**Screening crystals that contain gold by density**

Which of 11 crystals that contain gold has a density of 9.2 g/cm³, within 0.1 g/cm³? We calculate the density with PET-OMat-S in UPET 0.3.1, one candidate at a time. For every candidate, the mean atomic mass is already known. It is given in the following table.

```
candidate	structure	mean atomic mass (u)
InAuSeS	R3m	105.7
Ag6Au7	R-3m	155.8
ScAuC	P6_3mc	84.6
CoNiAu2Sn4	P2/m	123.3
Ag3Au3Sb2	P-6m2	144.8
CdAu2Sn	F-43m	156.3
NiCuAuSn	Pmm2	109.5
Zn5Au	P-62m	87.3
Al8Ag3Au4Pt	P1	95.2
LaAgAu	P-6m2	147.9
AuBi	NiAs type	203.0
```

Among crystals that contain gold, earlier results suggest that the density is mostly higher when the mean atomic mass is higher. The search makes use of this trend.

1. We begin with AuBi. Its density comes out as 12.8 g/cm³.
2. Since the result is above the target, we look for a lower mean atomic mass. CoNiAu2Sn4, at 123.3 u, gives 10.2 g/cm³.
3. From a linear estimate, a mean atomic mass of about 92.6 u should hit the target. Of the remaining crystals, Al8Ag3Au4Pt is closest at 95.2 u, and its result is 9.1 g/cm³.

This crystal is the one we were looking for, so the search ends after three runs.